We're looking through 10 indium-doped crystals that contain oxygen for a maximum gap near the Fermi level of 3.46 eV, with a tolerance of 0.10 eV. The maximum gap near the Fermi level of each candidate is calculated with r2SCAN in VASP 6.6.1 as we go. We can write down the change in volume per atom for each candidate, since earlier calculations already give it:

```
candidate   crystal structure                      defect  change in volume (%)
ZnAl2O4                spinel  In-doped, cell of 28 atoms                   4.2
Mg2SiGeO6                  R3  In-doped, cell of 40 atoms                   4.3
Zn2GeSnO6                  R3  In-doped, cell of 40 atoms                   2.9
MgZnCd2O4                  Pm  In-doped, cell of 32 atoms                   2.2
AlBiO3                    R3c  In-doped, cell of 40 atoms                   4.3
SrTiO3       cubic perovskite  In-doped, cell of 40 atoms                  -0.2
Zn2Al3GaO8               R-3m  In-doped, cell of 28 atoms                   3.9
MgScGaO4                  R3m  In-doped, cell of 28 atoms                   3.7
ZrGeO4                 I4_1/a  In-doped, cell of 24 atoms                   4.0
TiCd2SnO6                  R3  In-doped, cell of 40 atoms                   0.1
```

Here is what guides the choice: among indium-doped crystals that contain oxygen, a larger change in volume per atom mostly goes with a larger maximum gap near the Fermi level, going by earlier results.

1. Starting with In-doped Zn2GeSnO6, we get a maximum gap near the Fermi level of 1.82 eV.
2. Below the target. Next is In-doped Mg2SiGeO6, whose change in volume per atom is larger at 4.3 %, giving 4.68 eV.
3. A straight line through the last two results puts the target at a change in volume per atom of about 3.7 %. Of the candidates left, In-doped MgScGaO4 is nearest, at 3.7 %, and gives 3.31 eV.
4. A linear estimate from the last two results suggests a change in volume per atom of roughly 3.8 %. The nearest remaining candidate is In-doped Zn2Al3GaO8, with 3.9 %, and it gives 3.40 eV.

This is the crystal that meets 3.46 eV, and we stop.